Which biaxial strain in the (001) plane gives ZrSi (Pnma) a volume per atom of 16.51 Å³, to within 0.08 Å³? We find out by calculating with PBEsol in VASP. The settings we can actually compute are -3, -1.5, 0, +1.5 and +3 %, and that is the full list.

Our first try is at 0 %, and it comes out at 17.31 Å³. Right now we are too high. Here the physics helps: stretching a crystal usually gives it more volume. That points us to -3 %, which gives 16.55 Å³. This one lands close enough to 16.51 Å³, inside the tolerance, and the search ends.